Using PBEsol in VASP 6.6.1, the density is calculated for candidates from a set of 12 crystals that contain silver, one after another, until one reaches 5.39 g/cm³ within 0.30 g/cm³. Before the search, the mean atomic mass of all candidates is known. The values are given below.

```json
[
  {"candidate": "CuAg5Ge2", "structure": "Pmm2", "mean atomic mass (u)": 94},
  {"candidate": "RbAg2I3", "structure": "Cmcm", "mean atomic mass (u)": 114},
  {"candidate": "Cs2CuAgO2", "structure": "C2/m", "mean atomic mass (u)": 78},
  {"candidate": "InAgSe2", "structure": "I-42d", "mean atomic mass (u)": 95},
  {"candidate": "GaAgSeS", "structure": "Pm", "mean atomic mass (u)": 72},
  {"candidate": "In2Ag2Au3Sn3", "structure": "Pm", "mean atomic mass (u)": 139},
  {"candidate": "AlNi2Ag", "structure": "Heusler", "mean atomic mass (u)": 63},
  {"candidate": "AlInAg2Se4", "structure": "I-42m", "mean atomic mass (u)": 84},
  {"candidate": "Ag5AuSn2", "structure": "Amm2", "mean atomic mass (u)": 122},
  {"candidate": "AgAuPt2", "structure": "Pmm2", "mean atomic mass (u)": 174},
  {"candidate": "Mg3Ag2S4", "structure": "P-43m", "mean atomic mass (u)": 46},
  {"candidate": "BeAg2SiS4", "structure": "I-4", "mean atomic mass (u)": 48}
]
```

The choice is guided by earlier results for crystals that contain silver, in which a higher mean atomic mass was mostly accompanied by a higher density. The first calculation is made for Cs2CuAgO2 and yields 4.76 g/cm³. The value falls short of the target. The next choice is AlInAg2Se4, which has a higher mean atomic mass of 84 u, and the calculation gives 5.46 g/cm³. This crystal meets the target of 5.39 g/cm³ within the tolerance, and the search ends after two runs.